To find which of 13 crystals of space group Amm2 reaches a minimum direct gap of 3.09 eV within 0.10 eV, calculations with PBE in CP2K are made candidate by candidate. Earlier calculations provide the volume per atom for every candidate, as collected in the following table.

| candidate | volume per atom (Å³) |
|---|---|
| TiSnO3 | 13.25 |
| Ba2SrTi3O9 | 13.24 |
| LiTaO3 | 12.31 |
| BaCaHf2O6 | 14.24 |
| CaZr3Pb2O9 | 14.93 |
| Ba2CaTi3O9 | 13.07 |
| Ba2TiPbO6 | 15.56 |
| Si5Ge3 | 21.63 |
| WSnO5 | 14.50 |
| NaTaO3 | 12.37 |
| RbTaO3 | 13.70 |
| NbPb2SbO6 | 18.95 |
| Rb6SbPTe8 | 44.80 |

Since earlier results for crystals of space group Amm2 show a larger volume per atom mostly going with a smaller minimum direct gap, the candidates are chosen accordingly.

To begin with, TiSnO3 is calculated and yields 2.02 eV. Too low a result calls for a smaller volume per atom, and LiTaO3, with 12.31 Å³, gives 3.82 eV. Too high a result calls for a larger volume per atom, and Ba2CaTi3O9, with 13.07 Å³, gives 2.73 eV. That is too low, so a crystal with a smaller volume per atom comes next: NaTaO3, whose volume per atom is 12.37 Å³. It gives 3.28 eV. Taken together, the results so far and the rule guiding the search place the sought crystal at a volume per atom between 12.37 Å³ and 13.07 Å³. None of the candidates not yet computed falls in that range, so the search closes after four runs without a match. The nearest value came from NaTaO3, at 3.28 eV.